**Screening crystals of space group P-3m1 for a chosen density**

The search covers 13 crystals of space group P-3m1, looking for a density of 8.99 g/cm³ within 0.20 g/cm³. I calculated the density for one candidate at a time, with PBE in SIESTA 5.4.2. Before starting, we already had the mean atomic mass for all candidates, given in the following table.

| candidate | mean atomic mass (u) |
|---|---|
| Ag3Bi2SbSe6 | 111 |
| Fe3Co2Pd | 65 |
| RbLi2H3 | 17 |
| Sc2AlN3 | 26 |
| VMo2N3 | 47 |
| Li2AuCl3 | 53 |
| Sc2GaInO6 | 37 |
| ZnPtGe2 | 101 |
| Fe3Co2Ni | 57 |
| AlGaHg2O4 | 70 |
| ZrAl2PbO6 | 45 |
| Nb4BPTe2 | 84 |
| Fe3Co2Pt | 80 |

Among crystals of space group P-3m1, a higher mean atomic mass has mostly gone with a higher density in earlier results. I used that to guide the choice.

Starting with ZrAl2PbO6, the calculated density is 5.85 g/cm³. Since the value falls short, the next candidate is Fe3Co2Pt, whose mean atomic mass of 80 u is higher. The result is 10.56 g/cm³. Drawing a straight line through the last two points, the target should lie near a mean atomic mass of 68 u. The closest remaining candidate is AlGaHg2O4 at 70 u, which gives 8.95 g/cm³. This is close enough to the target of 8.99 g/cm³, so the search ends here, after three runs.